For CaS (rock salt), we search for the share of Ca replaced by Ba that brings the shear modulus to 35.38 GPa within 0.80 GPa. Each run is a PBEsol calculation in VASP 6.6.1. Keep in mind that calculations can be run only at 0, 25, 50, 75 and 100 %, so the answer has to be one of these settings.

A first run at 0 % yields 41.87 GPa.

Because the first run already sat at the end of the range and came out too high, every remaining setting lies on one side of it. We therefore continued with 50 % and obtained 30.72 GPa.

A straight line through the last two runs reaches the target at about 29 %. The nearest available setting is 25 %, which gives 34.89 GPa.

Since this is within the tolerance, we stop here.